Finding a target minimum direct gap among crystals that contain germanium

The aim is to find, among 13 crystals that contain germanium, one with a minimum direct gap of 2.51 eV (tolerance 0.10 eV). Each candidate is calculated in turn with LDA in FLEUR MaX-R8.1. All calculations use structures relaxed previously with PBE. The mean atomic mass of each candidate is already known:

```
candidate    structure  mean atomic mass (u)
SiGe          wurtzite                  50.4
Ge2SnN4           Imma                  45.7
GePb3S4         P4/mmm                 102.8
TaInGe2O6       P4/mmm                  53.7
Si3Ge3N8          R-3m                  29.6
TiGeO3            Amm2                  33.7
SiGe              Ama2                  50.4
TiGeO3            P4mm                  33.7
GeC7             P-43m                  19.6
GeC        zinc blende                  42.3
GePb3Te4        P4/mmm                 150.6
SiGe              Pmm2                  50.4
Si6GeSn            R3m                  45.0
```

The choice is guided by earlier results for crystals that contain germanium, where a higher mean atomic mass mostly came with a smaller minimum direct gap.

The calculated minimum direct gap of TaInGe2O6, the first candidate, is 1.55 eV. Since the value is too low, a lower mean atomic mass is needed. GeC7, with 19.6 u, gives 2.46 eV. That is close enough to 2.51 eV to be within the tolerance, so this crystal is the one sought.